### MgO (rock salt): shear strain between [110] and [001] required for a target band gap

Calculations with PBEsol in FLEUR MaX-R8.1 determine at which shear strain between [110] and [001] the band gap of MgO (rock salt) reaches 4.48 eV within 0.01 eV. The structures had been relaxed with HSE06 before these calculations. The accessible settings are limited to 0, +1.8, +3.6 and +5.4 %.

Starting at 0 %, the result is 4.71 eV. The first run used an extreme setting and gave a value above the target, so only settings on one side remain. The next is +1.8 %, which gives 4.64 eV. A straight line through the last two runs reaches the target at about +5.9 %. The nearest available setting, +5.4 %, gives 4.48 eV. This meets the target within tolerance, which ends the search.